The question in this part is which of 12 crystals of space group Cm has a formation energy of −0.1437 eV/atom, within 0.0300 eV/atom, where the formation energy is calculated for one candidate at a time with PBE+D3(BJ) in GPAW 26.7.0.

Earlier calculations provide the volume per atom of all the candidates, and these values are collected in the following table.

| candidate | volume per atom (Å³) |
|---|---|
| HfNbSn2Te8 | 29.3 |
| W2Mo2SeS7 | 17.6 |
| Ga2In4TeSe5 | 28.4 |
| HfNbSn2S8 | 21.7 |
| Sc2Sb2Te5Se | 27.7 |
| NbReWS6 | 17.5 |
| GeSnSb4Te8 | 30.8 |
| NbWSe3S | 19.6 |
| TaV2AsS6 | 18.7 |
| ReMoSe4 | 19.5 |
| Ga4Te3Se2S | 23.9 |
| AlB5PN5 | 11.8 |

Since earlier results for crystals of space group Cm show that a larger volume per atom generally comes with a higher formation energy, this was used as a guide in the search.

The first calculation was done for ReMoSe4, and the result is −0.4107 eV/atom. This is too low, so the next candidate should have a larger volume per atom: Ga4Te3Se2S, with a volume per atom of 23.9 Å³, which gives −0.2942 eV/atom. The last two results give a straight line that reaches the target at a volume per atom of roughly 29.6 Å³, and HfNbSn2Te8, whose volume per atom of 29.3 Å³ is nearest among those left, gives −0.3406 eV/atom. The value for HfNbSn2Te8 moved away from the target instead of toward it, so the volume per atom is not the whole story, and further candidates were tried. Because the last result is too low, GeSnSb4Te8 was taken next, as its volume per atom of 30.8 Å³ is larger, and the calculation gives −0.1399 eV/atom. This value is sufficiently close to the target, so this crystal is the one the search was aiming for.